**Solving for biaxial strain in the (0001) plane: the effective electron mass of Mo2TeSe3 (P3m1)**

We look for the biaxial strain in the (0001) plane that brings the effective electron mass of Mo2TeSe3 (P3m1) to 0.484 mₑ within 0.008 mₑ, using r2SCAN in GPAW 26.7.0. The structures come from a prior relaxation with PBE+D3(BJ). Only -1.5, -0.75, 0 and +1.5 % are available as settings for the runs.

We start at 0 % and obtain 0.528 mₑ. Since the value is too high and the direction unknown, we add a run at +1.5 %. It returns 0.711 mₑ. The value drifts away from the target, so we switch to −0.75 %. The result is 0.502 mₑ. The value approaches the target without reaching it, so we run at −1.5 %. The result is 0.482 mₑ. The search ends at −1.5 %, where the value of 0.482 mₑ meets the target, after four runs. Interpolation between the runs puts exactly 0.484 mₑ at about −1.425 %.